### Finding the pressure that gives HfWN2 (P-6m2) the wanted mean nearest-neighbour distance

The question is at which pressure the mean nearest-neighbour distance of HfWN2 (P-6m2) reaches 2.1730 Å, within 0.0008 Å. We answer it with PBEsol calculations in the unnamed plane-wave code. We can only run the calculation at a fixed set of settings, namely 0, 2, 4 and 8 GPa.

We start at 2 GPa and get 2.1692 Å. The current value is too low. It is known that pressure usually brings the atoms closer together. Following that, the next setting is 0 GPa, with a result of 2.1732 Å. This result is within the tolerance, which ends the search. If we interpolate between the runs, exactly 2.1730 Å would come at about 0.10 GPa.